A crystal with a set formation energy, sought among crystals that contain zirconium

Among 14 crystals that contain zirconium, one with a formation energy of -0.8729 eV/atom, within 0.1000 eV/atom, is to be found. Candidates are calculated one at a time with PBEsol in SIESTA. Known in advance for all candidates is the mean atomic mass, given in the following table.

| candidate | structure | mean atomic mass (u) |
|---|---|---|
| CaZrSnPbO6 | F-43m | 55.3 |
| Zr4Sb4C | I4/mmm | 96.0 |
| Zr3Mo2N5 | R-3m | 53.6 |
| Mg2ZrTiO6 | P4/mmm | 28.4 |
| ScZr3HfAlN2 | P3m1 | 69.0 |
| ZrTi2MoS8 | C2/m | 44.9 |
| ZrNiP2 | P4/nmm | 53.0 |
| ZrCo6Pt4Si2 | P-6m2 | 98.6 |
| Zr4CoAu | I422 | 103.5 |
| ZrHf2VO8 | C2/m | 52.3 |
| ZrMo7Si8 | Pmmm | 61.7 |
| CaZr2PbS6 | Pmm2 | 62.2 |
| MgZrAl2O6 | P4/mmm | 26.5 |
| Zr3S | P6_322 | 76.4 |

The choice was guided by earlier results for crystals that contain zirconium: where the mean atomic mass is higher, the formation energy is mostly higher as well.

1. First candidate: ZrNiP2. Result: -1.0767 eV/atom.
2. Too low. Next comes CaZrSnPbO6, whose mean atomic mass is higher (55.3 u). Result: -2.3979 eV/atom.
3. The result for CaZrSnPbO6 moved away from the target, against the rule of thumb. So the mean atomic mass is not all that counts. The search continues. To bring the result up, Zr4Sb4C is calculated next, with a higher mean atomic mass of 96.0 u. It gives 0.0660 eV/atom.
4. A linear estimate from the last two results places the target near a mean atomic mass of 80.5 u. The closest remaining candidate, Zr3S at 76.4 u, gives -0.8730 eV/atom.

With this, a crystal matching the target of -0.8729 eV/atom is identified. The search ends here.